Using PBE+D3(BJ) in VASP 6.6.1, candidates from 8 crystals of space group P3m1 are calculated one after the other until one has a mean nearest-neighbour distance within 0.020 Å of 2.164 Å.

Known mean atomic mass for all candidates:

```
candidate,mean atomic mass (u)
GeSnSe2S2,68.90
BiSbS2,98.72
ZrHf2Se3S3,86.81
HfGeSeS3,71.05
CuBiSe2,107.62
Al3In3As2N4,52.61
ZnCdNCl,56.81
PtSnSe2S2,89.31
```

Within crystals of space group P3m1, earlier results mostly pair a higher mean atomic mass with a larger mean nearest-neighbour distance. The selection follows this. The search starts with GeSnSe2S2, whose mean nearest-neighbour distance comes out at 2.567 Å. Too high. Next is Al3In3As2N4, which has a lower mean atomic mass (52.61 u), giving 2.161 Å. Found it. This crystal meets the tolerance after two runs.